# Data for crystals that contain phosphorus: locating a given effective hole mass

Which of 12 crystals that contain phosphorus has an effective hole mass of 0.44 mₑ, within 0.01 mₑ? To answer this, the effective hole mass is calculated for one candidate at a time with mBJ in VASP 6.6.1. Each structure had first been relaxed with PBEsol. Values of the minimum direct gap for all candidates, obtained in earlier calculations, are collected in the table below.

```
candidate   structure  minimum direct gap (eV)
Al2GaAsP2       I-4m2                    2.493
In3AsP2         I-4m2                    1.241
GaInP2          P-4m2                    2.014
Al2InSbP2       I-4m2                    1.638
Al5GaSb4P2         Cm                    1.102
GaAlP2           P3m1                    2.521
Al5As2P3        I-4m2                    2.363
Al5As2P3          R3m                    2.873
CsInP2S6         Imm2                    1.927
GaAlP2          P-4m2                    2.463
AlIn2P3            Cm                    2.251
BP           wurtzite                    3.587
```

For crystals that contain phosphorus, previous results indicate that the minimum direct gap and the effective hole mass tend to rise together, a larger minimum direct gap mostly accompanying a larger effective hole mass. The next candidate is chosen with this in mind.

The first calculation, for Al5As2P3 (I-4m2), yields 0.41 mₑ. This is too low, so the next candidate has a larger minimum direct gap: GaAlP2 (P-4m2), with 2.463 eV. It gives 0.35 mₑ. The value for GaAlP2 (P-4m2) departs from the target, contrary to expectation from its minimum direct gap. Other factors play a part, and the search proceeds. Since the result falls short of the target, Al5As2P3 (R3m) is chosen next for its larger minimum direct gap of 2.873 eV. Its value is 0.43 mₑ. Being within the tolerance, this crystal satisfies the search, and no further candidates are examined.